Finding a target minimum direct gap among crystals that contain tin

We search 11 crystals that contain tin for a minimum direct gap of 1.051 eV within 0.080 eV, running PBEsol in VASP for one candidate after another. Known values of volume per atom from earlier calculations are collected here for all candidates.

| candidate | structure | volume per atom (Å³) |
|---|---|---|
| Ba3ZrSn2O9 | Cmmm | 14.23 |
| SiGe4SnN8 | Pm | 12.72 |
| Zr2SnPbO6 | Pmm2 | 14.31 |
| Ba3SrSn4O12 | Pmm2 | 13.96 |
| Si3SnC4 | P3m1 | 11.67 |
| KLiSnN2 | P-4m2 | 17.00 |
| SnSb2O6 | R3 | 15.05 |
| BaSn2PbO6 | Pm | 13.97 |
| CsRbSnI3Br3 | C2 | 38.77 |
| RbSnF3 | cubic perovskite | 20.37 |
| Ge3SnTe4 | C2/m | 27.05 |

For crystals that contain tin, earlier results link a larger volume per atom to a smaller minimum direct gap in most cases. This trend guides which candidate is tried next. The first candidate is KLiSnN2, with a minimum direct gap of 0.726 eV. That is too low, so a crystal with a smaller volume per atom comes next: BaSn2PbO6, with a volume per atom of 13.97 Å³. It gives 1.059 eV. The search therefore ends here, with this crystal as the one sought.